**Finding the thickness of a film with (100) faces that gives TiSi (Pnma) a set mean nearest-neighbour distance**

The task: find the thickness of a film with (100) faces that gives TiSi (Pnma) a mean nearest-neighbour distance of 2.450 Å, within 0.001 Å. We calculate with PBE in GPAW. The runs exist for 6.5, 9.8, 13.1 and 16.3 Å, and for no other settings.

The first run, at 9.8 Å, gives 2.465 Å.

This is above the target. We do not yet know the direction, so a second run at 6.5 Å follows. It yields 2.451 Å. That is close enough to 2.450 Å, and we stop here after two runs.